The task is to find which of 9 crystals with the Heusler structure has a Debye temperature of 325.8 K, within 7.0 K. The Debye temperature is calculated for one candidate at a time, with PBEsol in Quantum ESPRESSO.

The table shows the mean nearest-neighbour distance for each candidate. These values were obtained in earlier calculations.

| candidate | mean nearest-neighbour distance (Å) |
|---|---|
| ZrAlCu2 | 2.6711 |
| YAlAg2 | 2.9174 |
| LiIn2Ru | 2.7796 |
| TiAlCu2 | 2.5776 |
| Ca2AgSb | 3.2167 |
| Ti2FeCo | 2.5362 |
| Mg2AuAs | 2.8759 |
| TaInNi2 | 2.6394 |
| HfZnCu2 | 2.6332 |

Among crystals with the Heusler structure, a larger mean nearest-neighbour distance mostly goes with a lower Debye temperature. The search uses this to pick candidates. Candidate 1 is Mg2AuAs, with a Debye temperature of 274.2 K. The value is below the target. The next candidate should have a smaller mean nearest-neighbour distance. LiIn2Ru has 2.7796 Å, and it gives 306.1 K. The straight line through the last two results points to a mean nearest-neighbour distance of about 2.7201 Å. The next candidate is ZrAlCu2, at 2.6711 Å. Its value is 374.8 K. The search ends without a match. The results so far place the wanted mean nearest-neighbour distance between 2.6711 Å and 2.7796 Å. None of the untried candidates has a mean nearest-neighbour distance in that range. The closest result is that of LiIn2Ru, at 306.1 K. The search used three runs in total.